This example asks at which biaxial strain in the (0001) plane the band gap of AlInO3 (R3c) equals 2.300 eV, to within 0.030 eV. We answer it by calculations in Quantum ESPRESSO with PBE. Calculations are available only at the following settings: 0, +1.5, +3 and +4.5 %.

We start at +1.5 % and obtain 2.136 eV. This lies below the target. To learn which way the value moves, we add a run at +4.5 %, and it gives 1.735 eV. Taking the last two runs and joining them with a straight line, we expect the target at roughly +0.3 %. The closest available setting, 0 %, gives 2.289 eV. The result lies within the tolerance, so no further runs are needed.